## A wanted volume per atom for CuAu (P4/mmm), reached by changing the biaxial strain in the (001) plane

This search looks for the biaxial strain in the (001) plane that gives CuAu (P4/mmm) a volume per atom of 14.262 Å³, within 0.007 Å³. All runs use PBEsol in VASP. The available settings are -1, -0.5, 0, +0.5 and +1 %. No others can be run.

First setting 0 %. The value comes out as 14.217 Å³. Current value: too low. Since stretching a crystal usually gives it more volume, the search moves toward +1 %. The run at +1 % gives 14.282 Å³. A straight line through the last two runs reaches the target at about +0.69 %. The nearest available setting is +0.5 %. It gives 14.259 Å³. The value is within the tolerance. The target was 14.262 Å³. Runs made: three runs.